Our goal: tune the pressure until the lattice parameter b of TiWO5 (Pm) comes to 3.7061 Å, to within 0.0020 Å. Each run is a PBE calculation done in SIESTA 5.4.2. The list of possible settings is short: 0, 2.5, 5 and 7.5 GPa. Nothing outside that list can be run.

Starting at 7.5 GPa, we get 3.6831 Å. Here the physics tells us where to go: pressure usually shortens the lattice parameters. Our value is too low, so we step to 5 GPa and get 3.6948 Å. A straight line through the two most recent points crosses the target at about 2.6 GPa. Running at the nearest setting, 2.5 GPa, gives 3.7061 Å. This is close enough to 3.7061 Å, and we can stop after three runs.